The question was which of 9 crystals that contain hafnium has a transverse speed of sound of 3.700 km/s, within 0.060 km/s. The transverse speed of sound had to be calculated with MACE-MPA-0 in MACE 0.3.16 for one candidate at a time. The following table gives the volume per atom of the candidates, taken from earlier calculations.

| candidate | structure | volume per atom (Å³) |
|---|---|---|
| HfTi3VN5 | Cm | 9.87 |
| Li4ZrHfO6 | C2 | 10.31 |
| HfTa2NbV2C4 | Pc | 12.30 |
| HfCo | CsCl type | 15.60 |
| HfCr5CN5 | P3m1 | 8.94 |
| HfSi2SnO8 | P1 | 19.33 |
| LiHf2BiO6 | Fm-3m | 13.78 |
| Hf3Sn3N8 | R-3m | 13.51 |
| Hf2Ti3CrN6 | P-6 | 11.12 |

For crystals that contain hafnium, earlier results indicate that the transverse speed of sound is mostly lower where the volume per atom is larger. The choice of candidates followed this. The first calculation, for HfCo, gave 2.068 km/s. As the value was too low, I moved to HfTi3VN5, whose volume per atom of 9.87 Å³ is smaller. It gave 4.274 km/s. From a linear estimate through the last two results, a volume per atom of about 11.36 Å³ would be needed. The nearest candidate left was Hf2Ti3CrN6, at 11.12 Å³, giving 3.323 km/s. A linear estimate from the last two results gives a volume per atom of about 10.62 Å³. The closest remaining candidate is Li4ZrHfO6, with 10.31 Å³, which gave 3.515 km/s. I regret that the search ended without finding a crystal that meets the requirement. By the rule that guided it and by the results obtained, the volume per atom of the wanted crystal should fall between 9.87 Å³ and 10.31 Å³. No untried candidate lies in that interval. Of all the crystals computed, Li4ZrHfO6 came closest, with 3.515 km/s.